A target maximum zone-centre phonon frequency without LO shift of 292 cm⁻¹, with a tolerance of 5 cm⁻¹, is set for LiCl (rock salt). The required pressure is located by calculations with PET-OMAD-S in UPET 0.3.1. Runs are restricted to 0, 2.5, 5 and 7.5 GPa.

The search is started at 0 GPa, where 198 cm⁻¹ is obtained. 5 GPa was chosen next and gave 273 cm⁻¹. It was selected because the first run, made at an extreme setting, gave a value that was too low, which leaves only the settings on one side. Since the target was approached but not reached, the next run is made further on, at 7.5 GPa, giving 290 cm⁻¹. This lies within the tolerance of the target, and the search is stopped here.